The question for this part of the work was at what biaxial strain in the (100) plane the band gap of AlGa2N3 (Cm) comes to 3.836 eV, within 0.008 eV. We answered it with HSE06@PBE calculations in GPAW. We took the crystal structures as relaxed earlier with PBE. Our runs are restricted to -4.5, -3, -1.5 and 0 %, which means any answer must come from among these points.

The first run, at -1.5 %, gave 3.765 eV. As the value fell short of the target and one point could not show the way, we added a run at 0 %, which returned 3.662 eV. Following a straight line through the previous two results, we expected to meet the target at about -2.5 %. The closest available setting, -3 %, gave 3.830 eV. That is close enough to the target of 3.836 eV, and no further runs were needed.